I search for the share of Ge replaced by Si that gives BaGeO3 (P2_12_12_1) a mean nearest-neighbour distance of 1.888 Å, within 0.005 Å. The runs use rigid-ion Morse in LAMMPS 22 Jul 2025. The available runs cover 0, 25, 50, 75 and 100 %, with nothing in between.

The first run, at 100 %, gives 1.794 Å. A value below the target came from the very first run, which used an extreme setting. Only the settings on the opposite side are left, and 75 % is tried next, giving 1.814 Å. That is the right direction, but not yet far enough. At 25 %, further on, I get 1.861 Å. Since the last step goes the right way without getting there, I try 0 %, further on, and get 1.888 Å. That result is close enough to 1.888 Å, and the search ends after four runs.